Selecting a crystal from point defects in crystals that contain selenium by its change in volume per atom

The target is a change in volume per atom of −1.79 %, within 0.20 %, and the candidates are 13 point defects in crystals that contain selenium. Calculations with r2SCAN+D3(BJ) in VASP are run for one candidate after another.

Before the search begins, the distance to the site's neighbours of each candidate is taken from earlier calculations and listed in the table that follows.

| candidate | crystal structure | defect | mean distance to neighbours (Å) |
|---|---|---|---|
| Mo2TeSeS2 | P3m1 | Cl-doped, cell of 24 atoms | 2.5309 |
| Pt3Se5S | Cm | Sb-doped, cell of 27 atoms | 2.6481 |
| Nb2W2Se7S | Pm | 7.14% Sb | 2.9026 |
| W2Mo2Se7S | Pm | As-doped, cell of 24 atoms | 2.5082 |
| NbWTeSe3 | P3m1 | Bi-doped, cell of 24 atoms | 2.8092 |
| NbSe2 | P-6m2 | Sb-doped, cell of 36 atoms | 2.8530 |
| Ga2TeSe | P-6m2 | Sb-doped, cell of 32 atoms | 2.6014 |
| NbWMo2Se8 | P-6m2 | Bi-doped, cell of 36 atoms | 2.8607 |
| Se | P3_121 | P-doped, cell of 27 atoms | 2.2765 |
| BiSb3Te3Se3 | R3m | P-doped, cell of 30 atoms | 2.6166 |
| SnSe2 | CdI2 type | Cl-doped, cell of 27 atoms | 2.8188 |
| ZrVSe2S2 | P-3m1 | 12.5% As | 2.5022 |
| PtSnSe3S | P3m1 | Br-doped, cell of 24 atoms | 2.8792 |

In earlier results for point defects in crystals that contain selenium, the change in volume per atom mostly rises with the distance to the site's neighbours, so that a larger distance to the site's neighbours goes with a larger change in volume per atom. The candidates are chosen accordingly.

1. The first calculation is for Cl-doped SnSe2. Its change in volume per atom comes out as 0.58 %.
2. The result is above the target. The search therefore moves to a crystal with a smaller distance to the site's neighbours, Cl-doped Mo2TeSeS2 (2.5309 Å), which gives −0.16 %.
3. The last result exceeds the target, so P-doped Se is calculated next, with a smaller distance to the site's neighbours of 2.2765 Å. It gives −3.62 %.
4. By a straight line through the two latest results, the target lies near a distance to the site's neighbours of 2.4111 Å. So next is ZrVSe2S2 with 12.5% As, at 2.5022 Å: −0.84 %.

With the results at hand and the rule that steered the search, a suitable crystal would have a distance to the site's neighbours somewhere between 2.2765 Å and 2.5022 Å. Among the candidates not yet tried, none lies in that range, and the search is closed after four runs. For reference, the closest value found was −0.84 %, obtained for ZrVSe2S2 with 12.5% As.